Tuning the band gap of ZnO (wurtzite) by varying the share of Zn replaced by Cd

We sought the share of Zn replaced by Cd at which the band gap of ZnO (wurtzite) reaches 1.8 eV, within 0.1 eV. The band gap was calculated with HSE06 in the unnamed code. Only 0, 33.3, 50, 83.3 and 100 % are available as settings for the runs.

At 83.3 %, the result is 1.2 eV. Too low. The next run, at 100 %, shows which way to go: it gives 1.1 eV. The value moved away from the target. The next run, at 33.3 % on the other side, gives 1.9 eV. The search stops here, since the result matches 1.8 eV within the tolerance.

We list the runs in the table below. They appear in the order in which they were made.

| share replaced (%) | band gap (eV) |
|---|---|
| 83.3 | 1.2 |
| 100 | 1.1 |
| 33.3 | 1.9 |